Target effective electron mass of Hf4SeS7 (P3m1): determination of the biaxial strain in the (0001) plane

The biaxial strain in the (0001) plane is sought at which Hf4SeS7 (P3m1) has an effective electron mass of 0.42 mₑ within 0.01 mₑ. Each run is an LDA calculation in SIESTA. Before these calculations, each structure was relaxed with PBE+D3(BJ). Settings other than -2.25, -1.5, -0.75 and 0 % are not available.

At -0.75 %, the first result is 0.45 mₑ. The result exceeds the target, and one run cannot show the way, so a run at 0 % follows. It yields 0.49 mₑ. A straight line through the last two runs reaches the target at about -1.31 %. The nearest available setting, -1.5 %, gives 0.42 mₑ. The result is within the tolerance, so the search stops here, after three runs.